This study identifies, by calculation, the share of Ge replaced by Si required for the volume per atom of Ge (diamond) to equal 20.62 Å³ within 0.10 Å³. All runs use Tersoff as implemented in LAMMPS. No settings other than 0, 12.5, 62.5, 75 and 100 % were included in the calculations.

The search begins at 100 %, where the value is 20.04 Å³. Because the first run, performed at the limiting setting, fell short of the target, the search is confined to one side, and 75 % is evaluated next, yielding 20.64 Å³. Agreement with 20.62 Å³ is thus achieved within the tolerance, concluding the search after two runs. Interpolation between runs places the exact target of 20.62 Å³ at approximately 75.8 %.